Calculations with LDA, performed in GPAW 26.7.0, are used to locate the pressure at which ZnTe (zinc blende) has a lattice parameter a of 5.88 Å, within 0.01 Å. Within this study, a crystal can be computed at 0, 1.5, 3 and 4.5 GPa only.

Starting at 0 GPa gives a value of 5.98 Å. It is well established that pressure usually shortens the lattice parameters. As the current result was too high, the setting 1.5 GPa was the sensible next choice, and it returned 5.93 Å. A straight line through the last two runs reaches the target at about 3.0 GPa. The nearest available setting is 3 GPa, which gives 5.88 Å. That is close enough to the target of 5.88 Å, so the search stops after three runs.

The runs described above are gathered here in a single table, arranged in the order of their execution.

```
pressure (GPa),a (Å)
0,5.98
1.5,5.93
3,5.88
```